A screen of crystals of space group R3m for a chosen elastic constant C11

We sought, among 9 crystals of space group R3m, one with an elastic constant C11 of 69.76 GPa, within 1.00 GPa. The elastic constant C11 was calculated for one candidate at a time, using Stillinger-Weber in LAMMPS.

For each candidate, the table below lists the mean nearest-neighbour distance from earlier calculations.

```
candidate    mean nearest-neighbour distance (Å)
Zn5Te2Se2S                                 2.471
Cd5Hg2S7                                   2.528
Hg2TeSe                                    2.677
Hg7Se2S5                                   2.551
Cd7Se2S5                                   2.539
Cd7SeS6                                    2.530
Cd3Hg2Se3S2                                2.566
Cd5Se4S                                    2.588
Zn7Se2S5                                   2.360
```

The choice of the next candidate was based on earlier results for crystals of space group R3m, in which a larger mean nearest-neighbour distance mostly accompanies a lower elastic constant C11. The first candidate, Cd7SeS6, gives an elastic constant C11 of 115.84 GPa. Next, Cd5Se4S was chosen for its larger mean nearest-neighbour distance of 2.588 Å, since the previous value was too high. It yields 101.67 GPa. Being too high, the value calls for a larger mean nearest-neighbour distance. For Hg2TeSe, with 2.677 Å, the result is 69.68 GPa. With this result within the tolerance, the crystal meets the target of 69.76 GPa, and no further candidates were examined.